Finding the strain along [010] under uniaxial stress that gives Al4AsP3 (Cm) a target band gap

At which strain along [010] under uniaxial stress does the band gap of Al4AsP3 (Cm) reach 1.561 eV, within 0.020 eV? This is answered here by calculations with r2SCAN in VASP. For reference, the available settings are -3.6, -2.4, -1.2 and 0 %, and no others.

A first run is made at 0 %. The result is 1.797 eV.
A value above the target at the outermost setting leaves settings on one side only. The next, -2.4 %, yields 1.555 eV.
With this, the target of 1.561 eV is reached within the tolerance, and no further runs are needed.